# Search over pressure for a prescribed volume per atom in Si3GeC2 (P3m1)

The aim is to find the pressure at which the volume per atom of Si3GeC2 (P3m1) equals 12.817 Å³ to within 0.080 Å³. Calculations were performed with MACE-MPA-0 in MACE. Within this data set, the setting takes the values 0, 5, 10, 15 and 20 GPa only.

The search starts at 0 GPa, with a result of 13.381 Å³. It is known that pressure lowers the volume per atom. As the value so far is too high, the next run used 10 GPa and yielded 12.422 Å³. Drawing a straight line through the last two points places the target at about 5.9 GPa. The run at 5 GPa, the nearest available setting, gives 12.836 Å³. The deviation from the target of 12.817 Å³ is within the tolerance, and the search ends after three runs.

The complete set of runs, in the order performed, is given in the following table.

\begin{tabular}{lr}
\hline
pressure (GPa) & volume per atom (Å³) \\
\hline
0 & 13.381 \\
10 & 12.422 \\
5 & 12.836 \\
\hline
\end{tabular}